**Picking one of the crystals that contain aluminium by its Debye temperature**

We search 12 crystals that contain aluminium for one with a Debye temperature of 403 K, give or take 20 K, running PBE in the unnamed code for one candidate at a time. Each candidate comes with a known mean atomic mass, as follows:

| candidate | structure | mean atomic mass (u) |
|---|---|---|
| Al4AsP3 | Amm2 | 34.5 |
| YAlO3 | cubic perovskite | 32.8 |
| Al2In3P5 | R3m | 55.3 |
| LaAlO3 | cubic perovskite | 42.8 |
| Al4SbAsP2 | Pm | 45.8 |
| Al3GaB2N6 | Cm | 21.4 |
| YSc4AlN6 | Cm | 31.6 |
| AlGa3Sb4 | Cm | 90.4 |
| Al6As3P2N | P31m | 38.6 |
| Al3In3Bi3AsP2 | Cm | 99.1 |
| AlGa4Sb5 | I-4m2 | 91.5 |
| Al3BiO6 | R3 | 38.6 |

The choice follows a trend from earlier results: in crystals that contain aluminium, the mean atomic mass and Debye temperature mostly move in opposite directions, so a higher mean atomic mass points to a lower Debye temperature.

1. We begin the search at LaAlO3, which yields 662 K.
2. The result lies above the target. Next is AlGa3Sb4, whose mean atomic mass is higher (90.4 u), and it yields 253 K.
3. The result lies below the target. Next is Al2In3P5, whose mean atomic mass is lower (55.3 u), and it yields 354 K.
4. We need a higher value and turn to Al4SbAsP2, with a lower mean atomic mass of 45.8 u. It returns 403 K.

The result meets the target of 403 K, so this crystal is the answer.